# Going through crystals of space group Fm-3m to hit a chosen formation energy

Out of 17 crystals of space group Fm-3m, which one has a formation energy of -2.79 eV/atom, within 0.10 eV/atom? We calculate formation energy one candidate at a time with LDA in VASP. We already have the mean atomic mass for every candidate, listed below.

| candidate | mean atomic mass (u) |
|---|---|
| Cs2SnCl6 | 66 |
| Sr2TiBiO6 | 53 |
| Sr2TiMnO6 | 37 |
| Nb3Mo | 94 |
| La2AlFeO6 | 46 |
| Sr2TiSnO6 | 44 |
| AlW3 | 145 |
| CsTlCl3 | 89 |
| GaIn3 | 104 |
| Ba2LaNbO6 | 60 |
| Ba2GaSbS6 | 66 |
| Ba2HfTaO6 | 73 |
| Zn6WO8 | 47 |
| K2SnCl6 | 46 |
| BaLaTi2O6 | 47 |
| Sr2CuWO6 | 52 |
| Rb2SnCl6 | 56 |

Here's a helpful pattern: among crystals of space group Fm-3m, the mean atomic mass and the formation energy tend to rise together. A higher mean atomic mass mostly means a higher formation energy. The first candidate is Sr2TiMnO6, which gives -3.15 eV/atom. This is too low. A crystal with a higher mean atomic mass is next. This is La2AlFeO6, with a mean atomic mass of 46 u. It gives -3.26 eV/atom. So La2AlFeO6 took us further from the target, even though mean atomic mass said otherwise. Mean atomic mass is only a rough guide, and the search continues. Since the result is below the target, we pick Sr2TiBiO6 with its higher mean atomic mass of 53 u. That gives -2.75 eV/atom. This crystal fits, and the search ends after three runs.